Our question is at what number of layers the electron affinity of WSe2 (P6_3/mmc) reaches 3.09 eV, allowing a tolerance of 0.02 eV. To answer it, we run calculations with HSE06@PBE in GPAW 26.7.0. It is important to know that the atomic positions and cell shapes came from an earlier relaxation with rev-vdW-DF2. Only 1, 2, 3 and 5 layers are available as settings for the runs, and any answer must be chosen from among them.

At 3 layers, the starting point of the search, the result is 3.45 eV.
That lies above the target, and one run alone cannot tell us the direction. A second run at 1 layer gives 3.10 eV.
The result lies within the tolerance, which means the search is finished. Reaching 3.09 eV took two runs.